In this example we search 9 crystals that contain antimony for a bulk modulus of 59 GPa, allowing 1 GPa, and we calculate the bulk modulus of one candidate at a time with PET-OMat-S+D3(BJ) in UPET 0.3.1. The following table summarises the mean nearest-neighbour distance for all candidates, as obtained in earlier calculations.

| candidate | mean nearest-neighbour distance (Å) |
|---|---|
| Al3SbAsP (Cm) | 2.440 |
| BiSbSeS2 (R3m) | 2.787 |
| Au3SbS3 (R3c) | 2.363 |
| BiSb3Te4Se2 (Cm) | 2.981 |
| InAlSb2 (P3m1) | 2.710 |
| Al3In2SbAs4 (R3m) | 2.532 |
| BiSbTe2S (R3m) | 2.964 |
| Al3GaIn2Sb6 (C2) | 2.688 |
| AlGaInSb2As (Pm) | 2.589 |

Within crystals that contain antimony, earlier results show that a lower bulk modulus is mostly found together with a larger mean nearest-neighbour distance, and we let this guide the choice.

For the first candidate, InAlSb2, the bulk modulus comes to 46 GPa.

To raise the result, a candidate with a smaller mean nearest-neighbour distance is selected: Al3SbAsP (2.440 Å), giving 70 GPa.

If we draw a straight line through the last two results, the target falls at a mean nearest-neighbour distance of roughly 2.564 Å. The closest remaining candidate is AlGaInSb2As, at 2.589 Å, which yields 52 GPa.

A straight line through the last two results puts the target at a mean nearest-neighbour distance of about 2.531 Å. Of the crystals left, Al3In2SbAs4 comes nearest, with 2.532 Å, and it gives 60 GPa.

Since this is within the tolerance of the target, this crystal is the one we were looking for.